This section searches 11 crystals of space group P3m1 for one whose volume per atom is 12.91 Å³, within 0.60 Å³. Each candidate is calculated in turn with r2SCAN in VASP 6.6.1. The mean atomic mass of each candidate is already known and is listed below.

```json
[
  {"candidate": "Zn3HgSe4", "mean atomic mass (u)": 89.08},
  {"candidate": "AlB3Sb2N2", "mean atomic mass (u)": 41.37},
  {"candidate": "LuAlO3", "mean atomic mass (u)": 49.99},
  {"candidate": "Al3PN2", "mean atomic mass (u)": 23.32},
  {"candidate": "Ti2VCN2", "mean atomic mass (u)": 31.12},
  {"candidate": "Zn4SiGeO8", "mean atomic mass (u)": 35.02},
  {"candidate": "Al4Pt2Ru2Mo", "mean atomic mass (u)": 88.46},
  {"candidate": "Ga5GeSn2", "mean atomic mass (u)": 82.33},
  {"candidate": "Ga2SbAs3", "mean atomic mass (u)": 81.00},
  {"candidate": "GeSn2Pb4C", "mean atomic mass (u)": 143.86},
  {"candidate": "Al5GaN6", "mean atomic mass (u)": 24.06}
]
```

Since earlier results for crystals of space group P3m1 show a higher mean atomic mass mostly going with a larger volume per atom, the mean atomic mass is used to guide the choice.

1. Starting with Zn4SiGeO8, the calculation gives 10.96 Å³.
2. This is too low, so a crystal with a higher mean atomic mass is next: AlB3Sb2N2, whose mean atomic mass is 41.37 u. It gives 13.42 Å³.

This crystal is the one that was looked for, and the search ends after two runs.